Setting the lattice parameter a of Ge5Sn (P3m1) by adjusting the pressure

This page records a search for the pressure at which the lattice parameter a of Ge5Sn (P3m1) comes to 4.07 Å, with a tolerance of 0.01 Å. All runs use MACE-MPA-0 in MACE. Any answer must be taken from the settings that can actually be run, which are 0, 1.5, 3 and 6 GPa.

The first run, at 0 GPa, gives 4.13 Å. The current value is too high. It is known that pressure usually shortens the lattice parameters, so 1.5 GPa is the sensible next step. The run at 1.5 GPa gives 4.10 Å. A linear estimate from the last two runs gives about 3.0 GPa. The nearest setting we can use is 3 GPa, and it yields 4.07 Å. This meets the target of 4.07 Å within the tolerance, so no further runs are needed.